Which of these 13 films with (010) faces has an ionisation energy of 5.471 eV, within 0.070 eV? To answer that, the candidates were calculated one at a time with HSE06 in VASP. For the crystal structures, a relaxation with another method, PBEsol, was done first.

Previous calculations provide the band gap of all candidates, as follows:

```
candidate	crystal structure	film	band gap (eV)
SiGe3H(010)	–	13 Å, H-capped, H at the surface	1.064
In3Sb2As(010)	Imm2	6.8 Å	0.819
NaBS2(010)	P2_1/c	8.2 Å	3.261
HfO2(010)	P2_1/c	7.8 Å	3.004
Si2P2S(010)	Cmc2_1	12.5 Å	1.940
Sc2Sb2Te5Se(010)	Cm	4.0 Å	1.605
YSc2AlN4(010)	Cm	6.3 Å	2.466
Al4AsP3(010)	Cm	3.9 Å	2.897
TiO2(010)	Pbca	4.6 Å	5.070
SiGe3Br(010)	–	13 Å, H-capped, Br at the surface	0.946
Mg5ZnO6(010)	Cmmm	19.0 Å	3.949
CsPbBr3(010)	Pnma	6.8 Å	4.377
AlIn2SbAs2(010)	Imm2	4.3 Å	1.683
```

Earlier results for films with (010) faces show that those with a larger band gap mostly have a higher ionisation energy. That gives a sensible way to choose which candidate to try.

The search begins with SiGe3H(010). Its ionisation energy is 4.662 eV. Too low, so the next choice is a crystal whose band gap is larger. That is Si2P2S(010), at 1.940 eV, and it comes out at 6.017 eV. The last two results, joined by a straight line, reach the target at a band gap near 1.587 eV. Sc2Sb2Te5Se(010) is the nearest remaining candidate, at 1.605 eV, and comes out at 5.415 eV. That is close enough to 5.471 eV, so the search stops with this crystal.